### Finding the share of P replaced by As at which AlP (R-3m) reaches a target lattice parameter a

The task is to bring the lattice parameter a of AlP (R-3m) to 6.717 Å, within 0.020 Å, by changing the share of P replaced by As. Each run is a PBE calculation in GPAW 26.7.0. The choice is limited to 0, 25, 50, 75 and 100 %. A run at a setting in between is not possible.

The first run, at 100 %, gives 7.041 Å. We started at an extreme setting. The value there is too high. This leaves settings on one side only. Next comes 75 %, with a result of 6.963 Å. Still not there. We continue in the same direction to 50 %, which gives 6.887 Å. We moved the right way but not far enough. At 25 % we get 6.807 Å. The step helped, but too little. A run further on, at 0 %, gives 6.728 Å. The result lies within the tolerance of the target value. We stop.